Calculations with PBE in VASP are used to find at which strain along [111] under uniaxial stress the uniaxial stress of Mg2PdPt (Heusler) comes to 1.79 GPa, within 0.20 GPa. The choice of setting is limited to -1, -0.5, +0.5 and +1 %.

First run: -0.5 %, giving -0.90 GPa. The current result is too low. It is known that more stretching needs more tensile stress. This points to +0.5 %, which gives 0.86 GPa. Drawing a straight line through the last two results gives about +1.03 %. At +1 %, the nearest setting, the result is 1.67 GPa. The target is met within the tolerance, and the search is complete.